# Search over the biaxial strain in its plane for a desired mean nearest-neighbour distance of Nb2WMoSe2S6 (single layer)

For Nb2WMoSe2S6 (single layer), the aim is a mean nearest-neighbour distance of 2.4340 Å within 0.0006 Å. The biaxial strain in its plane is varied, and each setting is calculated with PBEsol in GPAW. Only the settings -0.75, 0, +0.75 and +1.5 % were available for the runs.

The initial setting is 0 %, and it gives 2.4300 Å. With the value too low, the choice of the next setting follows from the fact that stretching a crystal usually moves its atoms apart. Accordingly, +0.75 % is tried next, and it yields 2.4343 Å. This is within the tolerance, and the search ends with two runs in total.